At which pressure does the volume per atom of Sr2TaBiO6 (Pmm2) reach 16.0 Å³, within 0.1 Å³? This was determined with PET-OMat-S calculations in UPET 0.3.1. Only the settings 0, 2, 4, 6 and 8 GPa were accessible in the calculations.

At 0 GPa, the initial value is 17.4 Å³. Given that pressure lowers the volume per atom, and that the value so far is too high, the next setting is 2 GPa. It gives 16.8 Å³. From a straight line through the two most recent results, the target should be met at roughly 4.7 GPa. At 4 GPa, the nearest available setting, the result is 16.4 Å³. A linear estimate from the last two points puts the target near 6.0 GPa, so the next run is at 6 GPa, the closest available setting. It yields 16.0 Å³. The result meets the target of 16.0 Å³ within the tolerance, which ends the search.